## The pressure required for a prescribed band gap in LiF (rock salt)

This search targets a band gap of 15.022 eV (within 0.100 eV) for LiF (rock salt) by varying the pressure. All runs use G0W0@PBE in ABINIT 10.8.3. The geometries come from an earlier relaxation with r2SCAN, not from the method used for the properties. Only the settings 0, 5, 10 and 20 GPa could be computed, so the answer has to be chosen from among them.

A first calculation at 20 GPa results in 15.927 eV.

My first result, obtained at one limit of the settings, exceeded the target. With only one direction left to explore, I ran 10 GPa next and obtained 14.990 eV.

This matches the target of 15.022 eV within the tolerance, so I stopped the search after two runs.